We determine the biaxial strain in the (0001) plane at which the minimum direct gap of AlGaIn2O6 (R3) reaches 1.973 eV, within 0.020 eV, using PBE calculations in Quantum ESPRESSO 7.5. Calculations are available only at -1.2, 0, +1.2 and +2.4 %.

At 0 %, the first calculation yields 2.113 eV.

This is above the target, and a single run does not show which way to move, so a second run is made at −1.2 %. It gives 2.209 eV.

Drawing a straight line through the last two results gives about +1.7 % for the target. At +1.2 %, the nearest setting available, the result is 1.967 eV.

With this, the search for 1.973 eV is complete after three runs.